We are looking for a crystal among 12 films with (11-20) faces whose ionisation energy is 5.2 eV, give or take 0.1 eV. Each candidate is calculated separately with LAK in VASP. We did not relax the structures with the same method. They had already been relaxed with PBEsol.

Earlier calculations give the band gap for each of the candidates, as listed below.

| candidate | crystal structure | film | band gap (eV) |
|---|---|---|---|
| LaYO3(11-20) | P3m1 | 7.6 Å | 3.232 |
| BiSb(11-20) | R3m | 6.7 Å | 0.299 |
| Pb2TeSe(11-20) | R-3m | 8.9 Å | 1.286 |
| Cd5Te2SeS2(11-20) | R3m | 6.5 Å | 1.988 |
| Si(11-20) | P6_3/mmc | 7.6 Å, H-capped | 2.234 |
| B3BiSbAs(11-20) | P3m1 | 7.3 Å | 0.508 |
| AlGaSbP(11-20) | P3m1 | 8.2 Å | 1.565 |
| BaAgBi(11-20) | P6_3/mmc | 9.8 Å | 0.408 |
| Mg2TeSe(11-20) | – | 9 Å, Se at the surface | 3.496 |
| Al5Sb3As2(11-20) | – | 11 Å, As at the surface | 1.707 |
| Al5Sb3P2(11-20) | – | 11 Å, P at the surface | 1.804 |
| LiCoO2(11-20) | R-3m | 8.4 Å | 0.522 |

We can use a trend from earlier results here. For films with (11-20) faces, those with a larger band gap mostly also have a higher ionisation energy.

The search begins with Al5Sb3P2(11-20). Its ionisation energy is 5.6 eV. Since the result is too high, the next candidate should have a smaller band gap. We take Pb2TeSe(11-20) (1.286 eV) and get 4.8 eV. From a straight line through the last two results, the target should sit at a band gap of about 1.545 eV. AlGaSbP(11-20), with 1.565 eV, is the nearest remaining candidate and gives 5.2 eV. This crystal meets the target of 5.2 eV within the tolerance, so we stop after three runs.